# Finding the thickness of a film with (100) faces that sets the mean nearest-neighbour distance of VO2 (P4_2/mnm)

We look for the thickness of a film with (100) faces that brings the mean nearest-neighbour distance of VO2 (P4_2/mnm) to 1.8038 Å. A deviation of 0.0030 Å is allowed. The method is PBE, in SIESTA 5.4.2. Runs are possible only at 4.5, 6.8, 9.1 and 11.3 Å.

At 9.1 Å, the first run gives 1.8429 Å. The value is above the target. The direction is not yet known. A second run at 11.3 Å gives 1.8579 Å. The last step made things worse. So the next setting is 6.8 Å, on the opposite side. There we get 1.8420 Å. The last step went the right way, but not far enough. The next run is at 4.5 Å, further on. It gives 1.8039 Å. This meets the target 1.8038 Å. No further runs are needed.